The task is to find the pressure at which the mean nearest-neighbour distance of Ru (hcp) reaches 2.625 Å, within 0.001 Å. This is determined by calculations with r2SCAN in the unnamed code. Calculations are available only at the following settings: 0, 2.5, 5, 7.5 and 10 GPa.

A first calculation at 10 GPa yields 2.619 Å. The last value is too low. Because pressure usually brings the atoms closer together, the search moves to 5 GPa. The result there is 2.630 Å. A straight line through the last two points meets the target at about 7.3 GPa, so the next run is at 7.5 GPa, the nearest available setting. It gives 2.625 Å. The deviation from the target is within the tolerance, which ends the search.